The goal is a density of 4.405 g/cm³ for SnS2 (CdI2 type), within 0.006 g/cm³. We vary the biaxial strain in the (0001) plane and calculate with PBE+D3(BJ) in VASP. Calculations are available only at 0, +1, +2 and +3 %.

Run one uses 0 % and gives 4.495 g/cm³.

The current result is too high. It is known that stretching a crystal usually lowers its density. The search therefore moves to +1 %, which gives 4.446 g/cm³.

A straight line through the last two runs reaches the target at about +1.8 %. The nearest available setting is +2 %. It gives 4.404 g/cm³.

The tolerance is met, and the search ends here.

All runs described above are listed below in order.

```
strain (%)	density (g/cm³)
0	4.495
1	4.446
2	4.404
```